**Finding the pressure that sets the density of SiCO4 (Cmmm)**

Which pressure brings the density of SiCO4 (Cmmm) to 3.83 g/cm³? We accept results within 0.01 g/cm³. Each run is done with VASP at the PBE+D3(BJ) level. Only the settings 0, 1, 2 and 3 GPa are available for runs.

The first run, at 0 GPa, gives 3.72 g/cm³. So far the result is too low. From physics, pressure raises the density. The next setting is chosen on the side this points to. 2 GPa gives 3.83 g/cm³. This matches 3.83 g/cm³ within the tolerance. No further runs are needed.